## Finding a crystal with a target density of states near the Fermi level among crystals that contain niobium

The aim is to find, among 12 crystals that contain niobium, one with a density of states near the Fermi level of 0.150 states/eV per atom to within 0.030 states/eV per atom. Each candidate is calculated in turn with PBE in SIESTA 5.4.2. Before these calculations, all structures were relaxed with a different method, PBEsol.

The mean atomic masses of the candidates, known in advance, are:

| candidate | structure | mean atomic mass (u) |
|---|---|---|
| TaNb3N4 | Imm2 | 64.46 |
| NbW4 | Fmmm | 165.65 |
| TaNb2CN2 | Imm2 | 67.80 |
| ZrTa2NbSi4 | Pmmm | 82.30 |
| NbVN2 | Imm2 | 42.97 |
| Ba2TiNbO6 | P4/mmm | 51.14 |
| TaNbRu2 | P4/mmm | 119.00 |
| Ta2NbRu3 | P4/mmm | 126.34 |
| HfTa2Nb2N5 | I4/mmm | 79.62 |
| BaNb2PbO6 | P4mm | 62.63 |
| Nb3Ge | Cu3Au type | 87.84 |
| Hf2Nb2Si3Ge | Pm | 87.46 |

Among crystals that contain niobium, a higher mean atomic mass has mostly gone with a higher density of states near the Fermi level in earlier results, and the search uses this as a guide. The first result, for TaNb3N4, is 0.197 states/eV per atom. This is too high, so the next candidate has a lower mean atomic mass: BaNb2PbO6, with 62.63 u. It gives 0.288 states/eV per atom. With BaNb2PbO6, the result moved away from the target despite its mean atomic mass. The mean atomic mass is therefore not all that counts, and we continue. To bring the value down, the next candidate has a lower mean atomic mass. This is NbVN2 at 42.97 u, giving 0.145 states/eV per atom. This crystal falls within the tolerance and is therefore the match. The search took three runs.